### Finding the wanted substitution energy among lead-doped crystals

Which of 9 lead-doped crystals has a substitution energy of 16.9 eV, to within 0.3 eV? I answer it with r2SCAN in GPAW, one candidate after another.

We already have the distance to the site's neighbours for every candidate from earlier calculations. They are:

| candidate | crystal structure | defect | mean distance to neighbours (Å) |
|---|---|---|---|
| ScCuTeS | Pmm2 | Pb-doped, cell of 32 atoms | 2.6958 |
| BN | zinc blende | Pb-doped, cell of 54 atoms | 1.9887 |
| InAgS2 | I-42d | Pb-doped, cell of 32 atoms | 2.8304 |
| WMoSi3Ge | P4mm | Pb-doped, cell of 24 atoms | 2.8293 |
| AlGaSbAs | R3m | Pb-doped, cell of 28 atoms | 2.8546 |
| Ta2Al5Ag | P4/mmm | Pb-doped, cell of 32 atoms | 2.9030 |
| GaInTe2 | I4/mcm | Pb-doped, cell of 32 atoms | 3.5512 |
| CsAl3 | I-4m2 | Pb-doped, cell of 24 atoms | 2.8080 |
| YBiO4 | I4_1/amd | Pb-doped, cell of 24 atoms | 2.3846 |

For lead-doped crystals, earlier results show the substitution energy mostly falling as the distance to the site's neighbours rises. I use this to pick the next candidate.

My first calculation is for Pb-doped AlGaSbAs and gives 1.5 eV. The value is too low. Next is Pb-doped BN, with a smaller distance to the site's neighbours of 1.9887 Å, and it gives 16.7 eV. It falls within the tolerance, so this crystal is the one, found after two runs.